The task is to find, among 16 crystals of space group Imm2, a crystal with a formation energy of -0.484 eV/atom, within 0.060 eV/atom. We calculate the formation energy for one candidate after another, with SCAN in VASP.

From earlier calculations, the volume per atom of each candidate is already known. The values are listed below.

```
candidate	volume per atom (Å³)
TaVP2	14.3
TiVP2	14.3
TaNbN2	10.9
AlIn4AsP4	24.9
AlGaInP3	21.9
TiTaN2	10.2
In4BAsP4	22.8
Ga5SbAs2P2	22.8
SiGe9	22.6
Ge5SnPb4	31.2
NbVP2	14.5
GeSn2Pb3	35.8
YGa3InN5	11.1
Ge9Sn	24.1
YSc3InN5	12.3
In3Sb2P	31.3
```

For crystals of space group Imm2, earlier results suggest a simple trend: the volume per atom and the formation energy tend to rise together, so a larger volume per atom mostly means a higher formation energy. We let this trend guide the search. We begin with Ga5SbAs2P2, which gives -0.325 eV/atom. We are above the target, and a crystal with a smaller volume per atom comes next: AlGaInP3, at 21.9 Å³. Its result is -0.495 eV/atom. The result lies within the tolerance, which makes this the crystal sought. No further candidates need to be checked.